## Finding the share of P replaced by As that gives GaP (zinc blende) the wanted lattice parameter a

At which share of P replaced by As does the lattice parameter a of GaP (zinc blende) reach 5.5773 Å, within 0.0100 Å? To answer this, we ran SCAN calculations in VASP 6.6.1. Runs exist for 0, 50, 75 and 100 % and for no other settings.

We start at 50 %, which gives 5.5528 Å.

This is too low. A single run can't tell us which way to move, so the next run is at 0 %, giving 5.4599 Å.

Wrong direction. A run on the other side, at 100 %, comes out at 5.6593 Å.

Somewhere between 50 % and 100 % the target is reached. A run at 75 %, in that range, gives 5.6136 Å.

This search has no setting that works. The target of 5.5773 Å sits between the results for 50 % and 75 %, which are next to each other among the available settings, and neither is close enough. Of the two, 50 % comes nearest with 5.5528 Å. A linear interpolation gives about 60 % for the target.